Biaxial strain in the (0001) plane as a means of setting the density of ZnGeN2 (R-3m)

The aim is to identify the biaxial strain in the (0001) plane for which ZnGeN2 (R-3m) exhibits a density of 7.068 g/cm³ within 0.010 g/cm³. The calculations employ PBE+U as implemented in VASP. Calculations could be carried out only at -1, -0.5, 0, +0.5 and +1 %.

We begin at −0.5 %, which gives 7.181 g/cm³.

The current value is too high. As stretching a crystal usually lowers its density, the appropriate next setting is +0.5 %, for which the calculation returned 7.064 g/cm³. With this result inside the tolerance, the search is complete after two runs in total.